# Determination of the biaxial strain in the (100) plane that gives AlInCu2O4 (Imm2) a specified minimum direct gap

The search concerns AlInCu2O4 (Imm2) and asks which biaxial strain in the (100) plane brings its minimum direct gap to 1.06 eV, within 0.01 eV. The answer is obtained from PBE calculations in VASP 6.6.1. Calculations are available only at -1, -0.5, 0, +0.5 and +1 %.

Starting at +1 %, the calculation gives 0.92 eV. A value that is too low at the very edge of the range leaves only one direction open. Accordingly, +0.5 % is tried next, with a result of 0.96 eV. The direction of the last step was correct, but its size was not sufficient. A run further on, at 0 %, yields 0.99 eV. A straight line through the last two runs reaches the target at about −1.17 %. The nearest available setting lies at −1 %, where the result is 1.07 eV. The value is thus close enough to the target of 1.06 eV, and the search concludes.